Determination of the biaxial strain in the (0001) plane at which ZrMoN2 (P-6m2) attains a given density

Calculations with SevenNet-l3i5 in SevenNet are used to determine the biaxial strain in the (0001) plane at which the density of ZrMoN2 (P-6m2) equals 7.802 g/cm³, within 0.010 g/cm³. Only a limited set of settings is available for the calculations, namely 0, +1, +2 and +3 %.

The first run, at 0 %, gives 7.883 g/cm³.

It is known that stretching a crystal usually lowers its density. With the current value too high, the setting is therefore moved to +1 %, and 7.804 g/cm³ is obtained.

The required value, 7.802 g/cm³, is reproduced within the tolerance, and the search is concluded.